Finding the biaxial strain in the (001) plane at which BaNi2As2 (C2/m) reaches a target density

The task is to find the biaxial strain in the (001) plane at which BaNi2As2 (C2/m) has a density of 7.03 g/cm³, to within 0.01 g/cm³. Calculations with PET-OMAD-S, performed in UPET 0.3.1, provide the answer. Only the settings -1.2, 0, +1.2 and +2.4 % can be used in the calculations.

A first calculation is made at 0 %. The result is 6.92 g/cm³. The value obtained so far is too low. Since stretching a crystal usually lowers its density, the next run uses −1.2 %, which gives 7.03 g/cm³. The result falls within the tolerance, and the search stops after two runs.